### Crystals with the Heusler structure that contain germanium: selection by Drude plasma energy

Search across 10 crystals with the Heusler structure that contain germanium. Target Drude plasma energy: 5.78 eV ± 0.10 eV. Each candidate is run with PBE in VASP.

Earlier calculations supply volume per atom for all candidates, listed below.

<table>
<tr><th>candidate</th><th>volume per atom (Å³)</th></tr>
<tr><td>MnCo2Ge</td><td>11.768</td></tr>
<tr><td>FeCo2Ge</td><td>11.798</td></tr>
<tr><td>MnRh2Ge</td><td>14.025</td></tr>
<tr><td>LiMg2Ge</td><td>19.135</td></tr>
<tr><td>ZnAg2Ge</td><td>17.631</td></tr>
<tr><td>LiAg2Ge</td><td>16.632</td></tr>
<tr><td>LiPd2Ge</td><td>14.063</td></tr>
<tr><td>MnFe2Ge</td><td>11.516</td></tr>
<tr><td>CdAg2Ge</td><td>19.361</td></tr>
<tr><td>Ru2SiGe</td><td>13.345</td></tr>
</table>

The choice follows a trend seen before in crystals with the Heusler structure that contain germanium. A larger volume per atom there mostly means a higher Drude plasma energy.

MnCo2Ge is run first and gives 4.51 eV.

Result too low. Next candidate LiPd2Ge, volume per atom 14.063 Å³, larger than before. Result 6.79 eV.

A straight line through the last two results puts the target at a volume per atom of about 13.046 Å³. Closest remaining: Ru2SiGe (13.345 Å³), giving 6.05 eV.

The result is above target, so FeCo2Ge, with a smaller volume per atom of 11.798 Å³, is next. It gives 5.74 eV.

5.74 eV for FeCo2Ge is within tolerance. Four runs in all.